The target is a strain normal to the plane of 1.281 % for GeSn4C3 (P3m1), within 0.200 %. The setting to vary is the biaxial strain in the (11-20) plane. Each run uses PBEsol in GPAW 26.7.0. The search is limited to the settings -1.5, -0.75, +0.75 and +1.5 %.

The search begins at +0.75 %. This gives -0.553 %. The value so far is too low. We know that a crystal that is stretched in a plane usually gets thinner across it. The next setting is therefore -1.5 %. It gives 1.691 %. From the last two runs, a straight line gives about -1.09 %. We take -0.75 %, the nearest setting. It returns 0.848 %. The target 1.281 % lies between the results for -1.5 % and -0.75 %. No setting exists between these two. Neither result is within the tolerance. The best available is -1.5 %, giving 1.691 %. A line through both results meets the target at roughly -1.14 %.